Band gap of ZnTe (zinc blende) as a function of pressure

The question is which pressure brings the band gap of ZnTe (zinc blende) to 1.47 eV, within 0.02 eV. It is answered by PBE calculations carried out with ABINIT. The geometries were taken from earlier relaxations with PBEsol. Runs are available at 0, 1, 2, 3 and 4 GPa and at no intermediate or further settings.

Starting at 0 GPa, the calculated value is 1.33 eV. The first run used a setting at one end of the available range, and the result was too low. Only settings on one side are therefore left, and 1 GPa was run next. It gave 1.42 eV.

The straight line through the two most recent results crosses the target at about 1.6 GPa. At 2 GPa, the nearest setting available, the result is 1.50 eV. The target of 1.47 eV lies between the results for 1 GPa and 2 GPa, which are neighbouring settings, but neither result is within the tolerance. The closest is 2 GPa, with 1.50 eV. A straight line between the two results reaches the target at about 1.6 GPa.